Screening crystals that contain iodine for a target mean nearest-neighbour distance

This search looked for a crystal among 11 crystals that contain iodine whose mean nearest-neighbour distance was 2.5937 Å to within 0.0300 Å. Each candidate was calculated separately with PBEsol in VASP. The table below gives the known mean atomic mass of each candidate.

| candidate | mean atomic mass (u) |
|---|---|
| Zn4CI4 (I4/mmm) | 86.8 |
| Hg2IBr (I4mm) | 152.0 |
| Sr2BIN2 (R-3m) | 56.8 |
| ScNbI2N2 (P-6m2) | 69.9 |
| Au2I3 (R-3c) | 154.9 |
| BiSI (Pnma) | 122.6 |
| Li4PbSe2I2 (P4/mmm) | 71.9 |
| SrTiI2 (P-3m1) | 97.3 |
| Cs2SnI4Br2 (Imm2) | 116.9 |
| Co2PI (R-3m) | 68.9 |
| LuI2 (fluorite) | 142.9 |

Earlier results for crystals that contain iodine showed that those with a higher mean atomic mass mostly had a larger mean nearest-neighbour distance. This guided the choice of candidates.

Starting with Au2I3, the result was 2.8922 Å. Since the last result exceeded the target, BiSI was tried next, as its mean atomic mass of 122.6 u was lower. It gave 2.8084 Å. The value was too high. The search moved to a lower mean atomic mass with SrTiI2 (97.3 u), which gave 2.9751 Å. Against the rule of thumb, the value for SrTiI2 lay further from the target, so mean atomic mass was not all that counted. More candidates followed. Being too high, the value called for a crystal with a lower mean atomic mass. Sr2BIN2, at 56.8 u, was chosen and gave 2.0859 Å. A straight line through the last two results gave about 79.9 u for the mean atomic mass at the target. The candidate left closest to this was Zn4CI4, at 86.8 u, and it gave 2.5909 Å. This crystal was accepted as the one sought, which ended the search.